### Candidates among crystals that contain lead with a prescribed formation energy

Here the aim was a formation energy of −2.300 eV/atom, within 0.090 eV/atom, among 12 crystals that contain lead. Each candidate was calculated in turn at the PBE level in GPAW. Known values of the mean atomic mass for all candidates are given in the following table.

```
candidate             mean atomic mass (u)
MgSn2Pb2Te2Se3 (Cm)                 116.82
ZnPbS2 (R3m)                         84.17
AlPb3 (Cu3Au type)                  162.15
ZrPb3F10 (Pmmm)                      64.49
LiCuPb (P6_3/mmc)                    92.56
Mg3WPb3Sb2O14 (P321)                 58.52
Co2PbAs2H2O10 (C2/m)                 37.47
HfTi2Pb3O9 (P4mm)                    69.32
LaTaPb2O6 (Amm2)                     83.03
MnPbS2 (C2/m)                        81.56
Hf4ZnPbC2 (P-6m2)                   126.32
Pb6TeSe2S3 (P4/mmm)                 135.41
```

Earlier results for crystals that contain lead show that those with a higher mean atomic mass mostly have a higher formation energy, and this trend guided the choice of candidates.

Starting with Hf4ZnPbC2, we obtain a formation energy of −0.621 eV/atom. Next, ZrPb3F10 was chosen for its lower mean atomic mass of 64.49 u, since the previous value was too high. It yields −2.753 eV/atom. Assuming a linear relation between the last two points, the target corresponds to a mean atomic mass of roughly 77.63 u. Among the candidates left, MnPbS2 is closest at 81.56 u, and it yields −0.468 eV/atom. From the last two results, a straight line meets the target at a mean atomic mass of roughly 67.87 u. Among those left, HfTi2Pb3O9 is nearest with 69.32 u, and its result is −2.343 eV/atom. This crystal is therefore the one sought, and the search ended after four runs.